To find the biaxial strain in the (0001) plane that brings the density of CrSi2 (P6_422) to 5.07 g/cm³, within a tolerance of 0.01 g/cm³, a sequence of PBE calculations was run with GPAW. In practice this question can only be addressed at -2.25, -1.5, -0.75 and 0 %, since these are the only settings at which runs are possible.

A calculation at 0 % provides the starting value of 5.01 g/cm³. The result so far was too low, and since stretching a crystal usually lowers its density, the next run used −0.75 %, which gave 5.07 g/cm³. This lies within the tolerance, and the search ended there.